Among 9 crystals that contain ruthenium, the aim is to find one with a density of states near the Fermi level of 0.23 states/eV per atom, within 0.01 states/eV per atom. The density of states near the Fermi level is calculated with r2SCAN in Quantum ESPRESSO, one candidate at a time. The geometries used here come from an earlier relaxation with PBE.

The following table gives the known mean atomic mass of each candidate.

<table>
<tr><th>candidate</th><th>structure</th><th>mean atomic mass (u)</th></tr>
<tr><td>Co3RuSi4</td><td>R3</td><td>48.8</td></tr>
<tr><td>Ba2TiRuO6</td><td>Fm-3m</td><td>52.0</td></tr>
<tr><td>Sc2Cu3Ru3C2</td><td>P4mm</td><td>60.8</td></tr>
<tr><td>Sc2Cu3Ru3C2</td><td>P-4m2</td><td>60.8</td></tr>
<tr><td>IrRuSi4</td><td>P4/mmm</td><td>67.6</td></tr>
<tr><td>CoRu</td><td>R-3m</td><td>80.0</td></tr>
<tr><td>CoRu</td><td>CsCl type</td><td>80.0</td></tr>
<tr><td>CoNiRuSi6</td><td>Imm2</td><td>43.0</td></tr>
<tr><td>Ni2PtRuSi4</td><td>Pm</td><td>65.7</td></tr>
</table>

The choice among candidates rests on a trend seen earlier for crystals that contain ruthenium. There, a higher density of states near the Fermi level mostly accompanies a higher mean atomic mass.

1. The calculation begins with Ni2PtRuSi4 and yields 0.33 states/eV per atom.
2. This result is too high. A crystal with a lower mean atomic mass is taken next. This is Sc2Cu3Ru3C2 (P4mm), with a mean atomic mass of 60.8 u, and it gives 0.38 states/eV per atom.
3. Contrary to the expected trend, Sc2Cu3Ru3C2 (P4mm) takes the value further from the target. This shows that the mean atomic mass is not the only factor. The search continues. Since the result is too high, a candidate with a lower mean atomic mass is chosen. Ba2TiRuO6 has a mean atomic mass of 52.0 u and gives 0.22 states/eV per atom.

With this result the sought crystal is found. The search is complete.